Finding the pressure that gives ZnO (wurtzite) a chosen minimum optical phonon frequency

The task here is to find the pressure that brings the minimum optical phonon frequency of ZnO (wurtzite) to 81 cm⁻¹, with a tolerance of 1 cm⁻¹. The answer comes from calculations with PBEsol using VASP. Calculations are available only at the following settings: 0, 2.5, 5 and 7.5 GPa.

The search begins at 0 GPa, where the result is 95 cm⁻¹. Since the first run already sat at one end of the range of settings and its value was too high, the remaining candidates all lie on one side of it. Of these, 2.5 GPa comes next, and it gives 92 cm⁻¹.

We are closer now, though not yet there, so we go on in the same direction to 5 GPa. This gives 87 cm⁻¹. A linear estimate from the last two runs puts the target at about 8.0 GPa. The nearest setting we can use is 7.5 GPa, and it gives 82 cm⁻¹. So the answer is 7.5 GPa, where the value is 82 cm⁻¹. The search needed four runs.